# Finding a crystal with a given density among crystals of space group R3m

This study searches among 12 crystals of space group R3m for one with a density of 3.699 g/cm³, to within 0.200 g/cm³, calculating candidates one by one with MACE-MPA-0 in MACE. For all candidates, the mean atomic mass is known in advance, as shown below.

```
candidate,mean atomic mass (u)
Li4Au2SnPb,93.45
Zn3Cu2O5,40.32
LuAlO3,49.99
SiGe2Pb,95.14
Co3NiRu3,76.96
Cu4PbP10,51.41
Li2ZnCdP2,42.27
NbSi6C7,24.68
MgAl3GaCdO8,29.67
Si5Ge3Sn2,59.57
Cd3PbS4,84.08
Co2NiCu2,60.73
```

The search is guided by a trend seen in earlier results for crystals of space group R3m, where a higher mean atomic mass mostly comes with a higher density.

The first calculation, for Li2ZnCdP2, yields a density of 4.007 g/cm³. The value is above the target. The next candidate therefore has a lower mean atomic mass: Zn3Cu2O5, at 40.32 u, gives 5.511 g/cm³. The result for Zn3Cu2O5 went in the opposite direction to what the rule of thumb suggests, so the mean atomic mass is not the whole story. We go on with the search. To bring the value down toward the target, we move to a lower mean atomic mass with NbSi6C7, whose mean atomic mass is 24.68 u. Its result is 3.679 g/cm³. Its result matches the target of 3.699 g/cm³ within the tolerance, so the search stops after three runs with this crystal.